# ZrSe2 (CdI2 type): finding the strain along [11-20] under uniaxial stress that gives the wanted density

Our target is a density of 5.86 g/cm³ for ZrSe2 (CdI2 type), within 0.01 g/cm³. We vary the strain along [11-20] under uniaxial stress and calculate each setting with LDA in SIESTA 5.4.2. At present the workflow accepts just the settings -1.6, -0.8, 0, +0.8 and +1.6 %.

At −0.8 %, the first calculation yields 5.83 g/cm³. The result so far is too low. Since stretching a crystal usually lowers its density, the search moves to −1.6 %, which gives 5.87 g/cm³. This falls within the tolerance, which completes the search in two runs. By interpolation, the setting for exactly 5.86 g/cm³ is about −1.400 %.